Which of 13 crystals that contain carbon has a mean nearest-neighbour distance of 2.17 Å, within 0.02 Å? The mean nearest-neighbour distance is calculated with SevenNet-l3i5 in SevenNet, one candidate at a time.

The mean atomic mass of the candidates, known in advance, is listed below.

| candidate | structure | mean atomic mass (u) |
|---|---|---|
| SiSn5C6 | P31m | 58 |
| TiMo3CN3 | P3m1 | 49 |
| HfTiSiC | R3m | 67 |
| Zr2TaWC4 | C2/m | 74 |
| Hf4CrCN4 | R3m | 83 |
| Nb6P5C | P2/m | 60 |
| TaSiC2 | P6_3mc | 58 |
| ZnCr4GeC2 | P-6m2 | 46 |
| MgTaInC | P-6m2 | 83 |
| Hf2Nb2CrC5 | R3m | 65 |
| MgScHC | P4/mmm | 21 |
| Si9C | I-4 | 26 |
| KSrCO3F | P-6m2 | 29 |

Earlier results for crystals that contain carbon show that those with a higher mean atomic mass mostly have a larger mean nearest-neighbour distance. This guides the choice among the candidates. First comes ZnCr4GeC2. Its mean nearest-neighbour distance is 2.14 Å. This is too low, so the next candidate has a higher mean atomic mass: TiMo3CN3, at 49 u. It gives 2.17 Å. This crystal meets the target of 2.17 Å within the tolerance and is the one that was looked for.